At which pressure does the volume per atom of CoHSe2 (Cmcm) come to 16.43 Å³, within 0.08 Å³? We answer this with calculations using r2SCAN in VASP 6.6.1. The setup permits runs at 0, 2.5, 5 and 10 GPa. No intermediate or further settings enter the calculation.

We start at 10 GPa and obtain 14.91 Å³. The current value is too low. Since pressure lowers the volume per atom, the search moves to 5 GPa, which gives 15.59 Å³. A straight line through the last two runs reaches the target at about -1.2 GPa. The nearest available setting is 0 GPa, and it gives 16.43 Å³. The value falls within the tolerance. We stop the search.